At what strain along [001] under uniaxial stress does the Poisson's ratio of B2PN (P-4m2) come to 0.1402, within 0.0008? To find out, we ran PBEsol calculations in Quantum ESPRESSO at several settings. Only the settings 0, +1.5, +3 and +4.5 % are available for runs, so the search is limited to these.

At 0 %, the first calculation yields 0.1462. Since the extreme setting we began with gave a value that was too high, the search could only proceed in one direction. Running +3 % next gave 0.1353.

From a straight line through the previous two points, the target should lie at roughly +1.7 %. Running at the nearest setting, +1.5 %, gives 0.1406. This lies within the tolerance of the target, so the search ends here, after three runs.